For Al5GaAs6 (Pmm2), the question was at which share of As replaced by P its density would equal 2.805 g/cm³, within 0.050 g/cm³. It was answered with LDA calculations run in CP2K. Runs were possible only at 0, 16.7, 50, 83.3 and 100 %.

The starting point was 0 %, where the value came out as 4.058 g/cm³.

Starting from an extreme setting gave a value that was too high. With every remaining setting on one side, 16.7 % was tried next, and the result was 3.856 g/cm³.

The direction was right, but the target was not yet reached, so 50 % came next and gave 3.426 g/cm³.

A linear estimate from the last two runs put the target at about 98 %, so the next run was at 100 %, the closest setting available. It gave 2.707 g/cm³.

Since the results at 50 % and 100 % were on either side of the target, 83.3 % was tried next and gave 2.958 g/cm³.

The search closed with no setting inside the tolerance. The results for 83.3 % and 100 %, two neighbouring settings, lay on either side of 2.805 g/cm³. Of these, 100 % was closer, giving 2.707 g/cm³. A linear estimate put the target at roughly 93 %.